The question was which of 8 crystals that contain bromine has a minimum direct gap of 1.1 eV, to within 0.2 eV. I calculated the minimum direct gap for one candidate at a time with GLLB-SC in GPAW 26.7.0. These calculations start from structures relaxed earlier with r2SCAN. The mean atomic mass of each candidate, which was already available, is shown in the table that follows.

| candidate | structure | mean atomic mass (u) |
|---|---|---|
| ZnH8Br2N4 | C2/m | 19 |
| TlBr | Cmcm | 142 |
| Pb2SbBr | P3m1 | 154 |
| CsMgBr3 | P6_3/mmc | 79 |
| TlPbI2Br | Pmmm | 149 |
| Ga4Br7 | R-3m | 76 |
| KSn2Br5 | I4/mcm | 85 |
| Cs2SnI3Br3 | R3m | 112 |

Within crystals that contain bromine, earlier results point to a smaller minimum direct gap for those with a higher mean atomic mass in most cases, so I used that as a guide.

1. For TlBr, the first candidate, the minimum direct gap came out as 3.8 eV.
2. That is too high, so the next candidate had a higher mean atomic mass: Pb2SbBr, at 154 u. It gave 1.0 eV.

This crystal fits the target, so no further candidates needed checking.